Matching a wanted band gap within crystals that contain tin

Which of 11 crystals that contain tin has a band gap of 3.40 eV, within 0.10 eV? Candidates are calculated one at a time, using TPSS in VASP. These calculations start from structures relaxed with PBE. Each candidate's mean atomic mass is listed below. No calculation is needed for it.

```
candidate     structure  mean atomic mass (u)
CsRbSnBr2Cl4      I-4m2                 70.97
Au3Pd3Sn2            Pm                143.45
HfTiSn2O6          Pmm2                 55.98
LiLaSn2O6        P4/mmm                 47.93
NbInSn2O6          Amm2                 54.11
ZrHf2SnO8          Amm2                 57.91
Hf6SiSnO16         C2/m                 61.40
BaSrZrSnO6         Pmm2                 53.09
Hf2WSnS8           C2/m                 76.33
GeSnSe4            Cmmm                 84.54
GeSnTe2              Cm                111.63
```

Among crystals that contain tin, a higher mean atomic mass mostly goes with a smaller band gap. Earlier results show this. The choice of candidate follows it. CsRbSnBr2Cl4 is calculated first. It gives 2.26 eV. Too low. BaSrZrSnO6, with a lower mean atomic mass of 53.09 u, comes next. It yields 3.34 eV. This crystal fits the requirement. No further candidates are needed.